Searching films with (10-10) faces for a chosen density of states near the Fermi level

Let's find which of 14 films with (10-10) faces reaches a density of states near the Fermi level of 0.507 states/eV per atom, within 0.050 states/eV per atom. The density of states near the Fermi level of each candidate comes from PBEsol in SIESTA 5.4.2, one at a time.

The table below lists the mean nearest-neighbour distance for every candidate, taken from earlier calculations.

```
candidate,crystal structure,film,mean nearest-neighbour distance (Å)
Nb2CN(10-10),P-3m1,7.8 Å,2.15
CuSe(10-10),NiAs type,13.4 Å,2.55
PtBi(10-10),NiAs type,11.3 Å,2.78
Li2MgAu2Sn(10-10),–,"8 Å, Mg at the surface",2.77
Sc(10-10),hcp,5.7 Å,3.03
TiCuSb(10-10),P6_3/mmc,7.8 Å,2.65
CoPdSn2(10-10),P-3m1,3.4 Å,2.55
ScHf3(10-10),–,"11 Å, Sc at the surface",3.05
YSc3Pb2(10-10),–,"9 Å, Y at the surface",3.01
ZrHf3(10-10),–,"11 Å, Zr at the surface",3.09
NiTe2(10-10),CdI2 type,10.0 Å,2.53
SiC(10-10),NiAs type,4.9 Å,1.98
NiCu(10-10),R-3m,5.7 Å,2.40
Sc3HfPb2(10-10),–,"9 Å, Hf at the surface",2.92
```

For films with (10-10) faces, the mean nearest-neighbour distance and the density of states near the Fermi level have mostly risen together in earlier results: a larger mean nearest-neighbour distance, a higher density of states near the Fermi level. That tells us where to look next.

So we try Sc3HfPb2(10-10) first, and the density of states near the Fermi level is 1.593 states/eV per atom. The result is above the target, so we pick a crystal with a smaller mean nearest-neighbour distance, namely Nb2CN(10-10) at 2.15 Å, and get 0.484 states/eV per atom. Since the result is within the tolerance of the target value, this is the crystal we wanted.